Determination of the biaxial strain in the (110) plane at which AlNi (CsCl type) attains a target Fermi velocity

It was to be determined at which biaxial strain in the (110) plane the Fermi velocity of AlNi (CsCl type) comes to 7.041 ×10⁵ m/s within 0.009 ×10⁵ m/s. Calculations were performed with FLEUR at the PBE level. The accessible settings are restricted to -3, -2, -1 and 0 %, and no runs are possible at any other value.

A first calculation was made at 0 %, yielding 6.863 ×10⁵ m/s. A value below the target was obtained in the first run, which used a setting at one end of the range. The search is therefore continued on the one remaining side, with -2 %. The result is 6.980 ×10⁵ m/s. A straight line through the last two runs reaches the target at about -3.0 %. The nearest available setting, -3 %, was used next and gave 7.045 ×10⁵ m/s. The tolerance is met, and the search is concluded with three runs in total.